Setting the minimum direct gap of WMoSe4 (P-6m2) by biaxial strain in the (0001) plane

For WMoSe4 (P-6m2), the biaxial strain in the (0001) plane is varied until the minimum direct gap lies within 0.020 eV of 1.150 eV. The minimum direct gap at each setting is calculated with GFN1-xTB in tblite 0.8.0. Runs are available only at -1.5, 0, +1.5 and +3 %.

Run 1 at +3 %: 1.026 eV. The first result, obtained at the outermost setting, is under the target. All remaining settings therefore lie in one direction, and the next run, with +1.5 %, gives 1.144 eV. The result matches the target of 1.150 eV within the tolerance, so the search stops after two runs.